**Which shear strain between [1-100] and [0001] gives HfSe2 (CdI2 type) the minimum direct gap we want?**

At which shear strain between [1-100] and [0001] does the minimum direct gap of HfSe2 (CdI2 type) reach 2.205 eV, within 0.005 eV? I answer this with GLLB-SC calculations in GPAW 26.7.0. All calculations start from structures relaxed with another method, HSE06+D3. I can only run the calculations at 0, +1.5, +3 and +4.5 %, so the answer must be picked from these settings.

I start at 0 % and get 2.216 eV. Because the first setting was already the last one available in its direction, a value that is too high leaves me with one side to search. I pick +3 % and obtain 2.159 eV.

The runs at 0 % and +3 % lie on either side of the target. I pick +1.5 % between them and get 2.191 eV. I have to stop without a setting that fits. 0 % and +1.5 % sit next to each other and bracket 2.205 eV, but each result is outside the tolerance. Of the two, 0 % comes closest at 2.216 eV. On a straight line between them, the target would be met at about +0.7 %.